**Screening crystals of space group Imm2 for a target effective electron mass**

Among 14 crystals of space group Imm2, one with an effective electron mass of 1.550 mₑ, within 0.020 mₑ, is sought. Calculations use PBEsol in SIESTA, one candidate per run. The candidates and their minimum direct gaps, from earlier calculations:

| candidate | minimum direct gap (eV) |
|---|---|
| MgZn2Hg2S5 | 1.15 |
| Zn2Hg2PbS5 | 1.51 |
| AlIn2As3 | 0.39 |
| LaScAl2O6 | 3.68 |
| Ga2InAs2P | 0.44 |
| Al2InSbAs2 | 0.49 |
| Mg3ZnO4 | 2.73 |
| Mg3Zn4O7 | 1.71 |
| Si4SnC5 | 0.87 |
| Mg4CdSe4S | 2.22 |
| TaNbN2 | 0.62 |
| Mg2Sn3O5 | 1.79 |
| Mg2CdSnO4 | 1.73 |
| AlGaTlP3 | 0.97 |

Earlier results for crystals of space group Imm2 mostly pair a larger minimum direct gap with a larger effective electron mass. The next candidate is chosen on that basis. The search starts with Si4SnC5: effective electron mass is 0.284 mₑ. The value is too low. LaScAl2O6, whose minimum direct gap is larger at 3.68 eV, gives 1.553 mₑ. The result lies within the tolerance, so the search stops at this crystal.